### Finding the pressure that gives TaPtIrW (Pmm2) the Fermi velocity I want

The question is at which pressure the Fermi velocity of TaPtIrW (Pmm2) reaches 4.375 ×10⁵ m/s, within 0.010 ×10⁵ m/s, and r2SCAN calculations in GPAW are used to find it. The choice is restricted to 0, 4, 8 and 12 GPa, since those are the only settings at which runs can be made.

The first run, at 12 GPa, gives 4.535 ×10⁵ m/s. The first run used the setting at the very end of the range, and its result was too high, so the search continued with the settings on the only side left, beginning with 8 GPa. It gave 4.459 ×10⁵ m/s. A linear estimate from the last two results points to roughly 3.6 GPa. Running at 4 GPa, the nearest setting to that, gives 4.381 ×10⁵ m/s. This is close enough to the target of 4.375 ×10⁵ m/s, and the search ends after three runs.

All of the runs mentioned so far are collected below, in the order in which they were made.

| pressure (GPa) | mean Fermi velocity (×10⁵ m/s) |
|---|---|
| 12 | 4.535 |
| 8 | 4.459 |
| 4 | 4.381 |